**Finding a crystal with a given work function among films that contain zinc**

The aim was to find, among 11 films that contain zinc, a crystal with a work function of 4.54 eV within 0.06 eV. Calculations used PBE in VASP, one candidate after another. Earlier calculations provide the mean nearest-neighbour distance for all candidates. The table lists them.

```
candidate,crystal structure,film,mean nearest-neighbour distance (Å)
Zr2Zn(101),I4/mmm,9.5 Å,2.9178
La2ZnAu(110),P4/mmm,10.7 Å,3.1336
ZnCuSn(110),Fmmm,4.5 Å,2.5394
ZnIn2(101),I4/mcm,4.3 Å,2.8298
Zn2As3I(001),C2/c,7.7 Å,2.4990
Zn2Cu3(001),Immm,6.7 Å,2.5281
ZnAuPd2(101),–,"9 Å, Au at the surface",2.6137
Mg2Zn(101),I4/mmm,9.3 Å,2.8560
Li2Zn3Cd(111),–,"11 Å, Cd at the surface",2.6626
Na2ZnHgSb2(100),–,"9 Å, Hg at the surface",2.9412
Zn2CoAu(110),P4/mmm,4.4 Å,2.4996
```

We guided the choice by a trend seen in earlier results for films that contain zinc. Those with a larger mean nearest-neighbour distance mostly show a smaller work function.

Zr2Zn(101) was calculated first. It gives 3.30 eV.

The result falls short of the target. Zn2Cu3(001), with its smaller mean nearest-neighbour distance of 2.5281 Å, gives 4.35 eV.

To raise the result, we chose Zn2As3I(001), whose mean nearest-neighbour distance is smaller (2.4990 Å). This gives 4.70 eV.

To lower the result, we chose Zn2CoAu(110), whose mean nearest-neighbour distance is larger (2.4996 Å). This gives 4.50 eV.

It is therefore the crystal we were looking for. The search took four runs.